# Picking from crystals that contain lutetium the crystal closest to a target band gap

We look among 13 crystals that contain lutetium for one whose band gap is 2.74 eV, to within 0.20 eV. Each candidate is calculated separately with WC in GPAW. All structures were first relaxed with r2SCAN. The calculations here then started from them.

The mean atomic mass of every candidate is already known:

| candidate | structure | mean atomic mass (u) |
|---|---|---|
| Lu4Ti3O12 | R-3 | 54.50 |
| LuY2Cd3 | P-3m1 | 115.00 |
| LuYTa2O8 | P2 | 62.81 |
| LuCo5 | P6/mmm | 78.27 |
| Lu2AlSi2 | Immm | 86.62 |
| LuScTa2O8 | P2 | 59.15 |
| LuOs2 | P6_3/mmc | 185.14 |
| LuGaO3 | P6_3cm | 58.54 |
| LuNi5 | P6/mmm | 78.07 |
| LuYSi2O7 | C2 | 39.28 |
| LuYSi2O7 | C2/c | 39.28 |
| LuScOs4 | P6_3mc | 163.47 |
| Lu2SnTe | I-42d | 149.06 |

In earlier results for crystals that contain lutetium, mean atomic mass and band gap mostly move in opposite directions: a higher mean atomic mass, a smaller band gap. That tells us where to look.

LuOs2 first. Its band gap is 0.00 eV.

The result is below the target, so we move to a lower mean atomic mass. LuY2Cd3 has 115.00 u and gives 0.00 eV.

Too low, so we go to a lower mean atomic mass: Lu4Ti3O12 (54.50 u), which gives 2.69 eV.

That matches the target of 2.74 eV, so this crystal is the one, found after three runs.